We search 12 films with (111) faces that contain aluminium for a work function of 3.78 eV, within 0.03 eV, calculating one candidate after another with PBEsol in Quantum ESPRESSO 7.5.

For each candidate, the mean nearest-neighbour distance is already known from earlier calculations, as listed here.

```
candidate       crystal structure                     film  mean nearest-neighbour distance (Å)
Al2Pt(111)           antifluorite                    3.4 Å                                2.481
AlCo3(111)             Cu3Au type                    4.1 Å                                2.394
Zr3Al(111)             Cu3Au type                    5.0 Å                                2.892
Al(111)                       fcc                   20.9 Å                                2.836
AlPt3(111)             Cu3Au type                    6.7 Å                                2.700
Al3Cu(111)             Cu3Au type                    4.5 Å                                2.707
Sc3Al2Ni3(111)                  –  10 Å, Ni at the surface                                2.509
Li2Al3Au3(111)                  –   9 Å, Al at the surface                                2.679
Sc3Zr3Al2(111)                  –  10 Å, Zr at the surface                                2.961
Mg3Sc3Al2(111)                  –  10 Å, Mg at the surface                                3.004
Sc3Al(111)                      –  10 Å, Sc at the surface                                3.009
MgScAl2(111)                    –   8 Å, Al at the surface                                3.001
```

We can use what is known for films with (111) faces that contain aluminium. In earlier results, those with a larger mean nearest-neighbour distance mostly had a smaller work function, so that is how we pick. The first candidate is Al3Cu(111), and its work function comes out as 4.31 eV. That is too high, so the next pick has a larger mean nearest-neighbour distance: MgScAl2(111), at 3.001 Å. It gives 3.96 eV. Above the target, so a larger mean nearest-neighbour distance is next: Sc3Al(111) with 3.009 Å. Result: 3.79 eV. That is close enough to 3.78 eV. This crystal is the answer, and the search took three runs.